Finding the biaxial strain in the (11-20) plane that gives ZnCdO2 (R3m) a set density

Task: find the biaxial strain in the (11-20) plane at which the density of ZnCdO2 (R3m) reaches 6.108 g/cm³ within 0.005 g/cm³, using SevenNet-l3i5+D3(BJ) calculations in SevenNet 0.13.0. Runs can be made at -1, -0.5, 0, +0.5 and +1 % only.

At 0 %: 6.082 g/cm³.

The value is too low. Since stretching a crystal usually lowers its density, the next setting is -1 %, which gives 6.128 g/cm³.

The last two runs, joined by a straight line, point to about -0.57 %. At -0.5 %, the closest available, the result is 6.105 g/cm³.

This meets the target: -0.5 % gives 6.105 g/cm³, after three runs.